## Screening of crystals that contain zinc for minimum direct gap

Which of 11 crystals that contain zinc has a minimum direct gap of 2.365 eV, within 0.100 eV? The minimum direct gap is calculated for one candidate at a time with HSE06@PBE in GPAW 26.7.0. Structures had previously been relaxed with r2SCAN. The candidates, with their known mean atomic mass:

<table>
<tr><th>candidate</th><th>mean atomic mass (u)</th></tr>
<tr><td>HfZnO3 (R3c)</td><td>58.37</td></tr>
<tr><td>MgZn2Te3 (Imm2)</td><td>89.64</td></tr>
<tr><td>ZnIn4CdSe8 (C2)</td><td>90.63</td></tr>
<tr><td>Zn2Cd3Se2S3 (Cm)</td><td>72.21</td></tr>
<tr><td>CaZnO2 (I4_1/amd)</td><td>34.36</td></tr>
<tr><td>ZnCdSe2 (P-4m2)</td><td>83.93</td></tr>
<tr><td>ZnPbF4 (Cmc2_1)</td><td>58.10</td></tr>
<tr><td>MgZnCd2Te4 (Cm)</td><td>103.11</td></tr>
<tr><td>Zn2CdS3 (P3m1)</td><td>56.56</td></tr>
<tr><td>ZnCd2SeS2 (I-4m2)</td><td>72.22</td></tr>
<tr><td>Mg3Zn2Cd3S8 (Pm)</td><td>49.84</td></tr>
</table>

Earlier results for crystals that contain zinc show that those with a higher mean atomic mass mostly have a smaller minimum direct gap, which guides the choice of candidates.

For Mg3Zn2Cd3S8, the first candidate, the minimum direct gap comes out as 2.906 eV. The value is too high. Zn2CdS3 is calculated next, because its mean atomic mass of 56.56 u is higher. The result is 2.449 eV. It is thus the crystal sought, found after two runs.